Screening crystals that contain zinc for a target minimum direct gap

The question was which of 11 crystals that contain zinc had a minimum direct gap of 0.87 eV, within 0.07 eV. The minimum direct gap was calculated for one candidate at a time with PBE in GPAW.

Before the search, the volume per atom of every candidate was available from earlier work, and these values were tabulated as follows.

| candidate | structure | volume per atom (Å³) |
|---|---|---|
| ZnSe | P3m1 | 23.485 |
| LiZnAlF6 | P312 | 10.573 |
| Zn6TeSe2S3 | P3m1 | 22.737 |
| Zn2SeS | R3m | 21.820 |
| Zn5HgS6 | P3m1 | 21.188 |
| Ca2MgZn3O6 | R3 | 13.947 |
| MgZn2CdO4 | P-42m | 13.306 |
| MgZnO2 | Pmc2_1 | 12.262 |
| Zn2HgSe2S | I-4m2 | 24.524 |
| ZnSnP2 | I-42d | 23.205 |
| CaMgZn2O4 | P-42m | 13.511 |

For crystals that contain zinc, a larger volume per atom had mostly coincided with a smaller minimum direct gap in earlier results, so candidates were selected with this in mind. The calculation for LiZnAlF6, the first candidate, gave 5.88 eV. To bring the value down, the search moved to a larger volume per atom: Zn2HgSe2S, with 24.524 Å³, gave 0.38 eV. A straight line through the last two results gave about 23.281 Å³ for the volume per atom at the target. The candidate left closest to this was ZnSnP2, at 23.205 Å³, and it gave 0.70 eV. The last two results, joined by a straight line, pointed to a volume per atom of about 22.504 Å³. The nearest remaining candidate, Zn6TeSe2S3 with 22.737 Å³, gave 0.27 eV. The result for Zn6TeSe2S3 moved away from the target, against the rule of thumb, which showed that the volume per atom was not all that mattered. The search was continued. As the result lay below the target, Zn5HgS6 was taken next for its smaller volume per atom of 21.188 Å³, and it gave 0.91 eV. It was thus the crystal the search had aimed at, and no further candidates were examined.